Question: which of 14 crystals of space group P-3m1 that contain arsenic has an elastic constant C11 of 78.53 GPa, within 3.00 GPa? We calculate the elastic constant C11 with PET-OMat-S in UPET, one candidate at a time.

Earlier calculations give the volume per atom for each candidate, as follows.

```
candidate   volume per atom (Å³)
AlIn2As3                    22.0
BaCd2As2                    28.5
BaCaLi2As2                  23.9
Nb2AlAsS4                   19.1
Mg3As2                      21.6
VMnAs2                      15.9
CeAg2As2                    22.3
CaV2As2                     19.7
KEuPt2As2                   25.0
CrNiAs2                     15.0
Nb2InAsS4                   20.5
Nb2GaAsS4                   20.0
BaSrIn4As4                  30.3
LaAl2As2                    22.9
```

For crystals of space group P-3m1 that contain arsenic, earlier results point one way: a larger volume per atom mostly comes with a lower elastic constant C11. The choice of candidate follows this. We start with AlIn2As3, which gives 89.97 GPa. Since that is too high, we pick a crystal with a larger volume per atom, namely BaCaLi2As2 at 23.9 Å³. It gives 84.88 GPa. Linear estimate from the last two results: a volume per atom of about 26.3 Å³. The closest remaining candidate is KEuPt2As2 (25.0 Å³). Result: 111.01 GPa. KEuPt2As2 moves us away from the target instead of toward it. The volume per atom alone does not settle it. We go on searching. Since that is too high, we pick a crystal with a larger volume per atom, namely BaSrIn4As4 at 30.3 Å³. It gives 74.96 GPa. A linear estimate puts the required volume per atom at about 29.8 Å³. Among the remaining crystals BaCd2As2, at 28.5 Å³, is nearest. Its result is 78.99 GPa. That matches the target of 78.53 GPa, so this crystal is the one, found after five runs.